The question is at which pressure the elastic constant C12 of ScN (rock salt) reaches 110.56 GPa, within 0.40 GPa. This can be answered with calculations using PBEsol in Quantum ESPRESSO 7.5. Of all the settings one might want, only 0, 1.5, 3 and 6 GPa can actually be computed.

The first calculation is at 0 GPa and yields 106.22 GPa. The first run used a setting at one end of the range, and its value came out too low. That leaves only the settings on one side, so the next run uses 3 GPa. It gives 110.45 GPa. This result is close enough to 110.56 GPa, and the search ends after two runs.